Goal of this workflow: a mean nearest-neighbour distance of 2.8489 Å (within 0.0020 Å) for CdTe (zinc blende), reached by adjusting the biaxial strain in the (001) plane. Each run is a PBE calculation in GPAW 26.7.0. Calculations are possible at -2.4, -1.2, 0, +1.2 and +2.4 %, and at no other settings.

To begin, we calculate at 0 %. The result is 2.8559 Å. Running −1.2 % next gives 2.8478 Å. This setting was chosen because the value was too high and stretching a crystal usually moves its atoms apart. The result falls within the tolerance, which completes the search.